### A search among crystals that contain tin for a chosen effective electron mass

We looked for a crystal with an effective electron mass of 0.11 mₑ, within 0.02 mₑ, among 15 crystals that contain tin. Each candidate was calculated in turn with PBE in VASP 6.6.1. Earlier calculations had already given the band gap for every candidate. These values are collected below.

| candidate | structure | band gap (eV) |
|---|---|---|
| MgSi2Ge2Sn3N8 | P1 | 1.143 |
| ZrGe2SnO6 | P4/mmm | 1.530 |
| Cs4CaSn2PbBr12 | I4/mmm | 1.364 |
| SrSnSe2 | Imma | 0.423 |
| BaSrHfSnO6 | F-43m | 3.735 |
| Ca3ZrSn2O9 | Cmmm | 2.429 |
| SnPb4Te5 | I4/mmm | 0.576 |
| Ba2SrZr2SnO9 | P3m1 | 3.876 |
| CaSc2SnO6 | R3 | 3.432 |
| PtSn3S8 | R-3m | 0.995 |
| Mg4Si3SnN8 | P3m1 | 0.751 |
| MgCd2SnSe4 | Pmm2 | 0.874 |
| HfAl2SnO6 | P4/mmm | 1.669 |
| ZrHfGeSnO8 | I-4 | 3.281 |
| HfSi2SnO8 | P2 | 3.298 |

Among crystals that contain tin, a larger band gap had mostly gone with a larger effective electron mass in earlier results. The choice of candidates followed this trend.

For PtSn3S8, the first candidate, the effective electron mass was 0.53 mₑ. The result exceeded the target, and a candidate with a smaller band gap was chosen, SrSnSe2 at 0.423 eV. This gave 0.12 mₑ. This crystal was therefore the one sought, and the search ended after two runs.